Goal: a strain normal to the plane of 2.0 % for Si2GeO6 (C222), within 0.2 %, by adjusting the biaxial strain in the (010) plane. Calculations: PBEsol, GPAW 26.7.0. Runs are possible at -1.6, -0.8, +0.8 and +1.6 % and at no other settings.

I started at +1.6 %, which gives −2.1 %. The result so far is too low. Since a crystal that is stretched in a plane usually gets thinner across it, I moved to −0.8 %, which gives 1.0 %.

The linear estimate from the last two points is about −1.57 %. I ran the closest available setting, −1.6 %, and got 2.0 %. That is within the tolerance, so the search ends here.